Among 15 crystals that contain oxygen, a crystal with a band gap of 1.698 eV (tolerance 0.100 eV) is sought. Candidates are calculated one after the other with PBE+D2 using Quantum ESPRESSO. All crystal structures had first been relaxed with r2SCAN before the values were calculated.

Each candidate is listed with its mean atomic mass, which is known beforehand.

```
candidate          mean atomic mass (u)
Si2SbAs3O14 (P3)                   31.3
Si2Sb3AsO14 (P3)                   36.0
V2CdO6 (C2/m)                      34.5
SiSbAsO7 (P6_3)                    33.7
SrRuO3 (Pnma)                      47.3
Y2Si2O7 (C2/m)                     31.5
SiAs2O7 (P6_3/m)                   29.0
In2Si2O7 (C2/m)                    36.2
Nb2O5 (P2/m)                       38.0
SiGe3O8 (C2/m)                     31.2
TiRuO3 (R3c)                       39.4
Nb2O5 (Pbam)                       38.0
YAlO3 (R32)                        32.8
MgZnCdO3 (Cm)                      41.7
K3NaCr2O8 (P-3m1)                  26.6
```

The choice is guided by earlier results for crystals that contain oxygen, in which the band gap is mostly smaller where the mean atomic mass is higher.

1. The first candidate is K3NaCr2O8, and its band gap comes out as 2.928 eV.
2. The value exceeds the target. Next, Si2SbAs3O14 is chosen for its higher mean atomic mass (31.3 u), and 2.730 eV is obtained.
3. Too high a value calls for a higher mean atomic mass, and Si2Sb3AsO14, with 36.0 u, is calculated next, yielding 2.093 eV.
4. A straight line through the last two results puts the target at a mean atomic mass of about 38.9 u. Of the remaining candidates, TiRuO3 comes nearest (39.4 u) and gives 0.481 eV.
5. By a straight line through the last two points, the target lies near a mean atomic mass of 36.8 u. In2Si2O7, with 36.2 u, comes closest and gives 2.997 eV.
6. As the value lies above the target, Nb2O5 (P2/m) is selected, having a higher mean atomic mass of 38.0 u. It gives 1.712 eV.

The search is ended here, since this crystal is the one sought. It was found after six runs.